**Screening crystals that contain chromium for a target maximum zone-centre phonon frequency without LO shift**

From a set of 14 crystals that contain chromium, a crystal with a maximum zone-centre phonon frequency without LO shift of 263 cm⁻¹ is sought, with a tolerance of 10 cm⁻¹. The maximum zone-centre phonon frequency without LO shift is computed for one candidate at a time using MACE-MPA-0 in MACE.

For all candidates, the volume per atom has already been calculated. The values are collected below.

| candidate | structure | volume per atom (Å³) |
|---|---|---|
| HfTiCrN3 | I4mm | 10.2 |
| Ta2CrN3 | P-62m | 10.7 |
| Mn3CrO8 | C2/m | 9.8 |
| Ta3Cr5 | P4/mmm | 14.2 |
| TaCrMo2N4 | P3m1 | 10.0 |
| NbCrN2 | P3m1 | 11.4 |
| CrCoSn2 | P2/m | 18.2 |
| CrGaO3 | R3c | 10.2 |
| Cr2FeSnC | P4/mmm | 12.1 |
| VCrP2 | Imm2 | 12.7 |
| MgCr4O8 | F-43m | 11.2 |
| HfCr2WN4 | P3m1 | 9.8 |
| CrMo2N3 | P-3m1 | 9.5 |
| CrWMo2N4 | P3m1 | 9.7 |

In earlier results for crystals that contain chromium, those with a larger volume per atom have mostly shown a lower maximum zone-centre phonon frequency without LO shift. The search makes use of this relation when selecting candidates. CrMo2N3 is taken as the first candidate. The calculated maximum zone-centre phonon frequency without LO shift is 622 cm⁻¹. The target has been exceeded, which calls for a larger volume per atom. The next candidate is Ta3Cr5, with 14.2 Å³, and the result is 262 cm⁻¹. With this result the search is complete after two runs. The crystal matches 263 cm⁻¹ within the tolerance.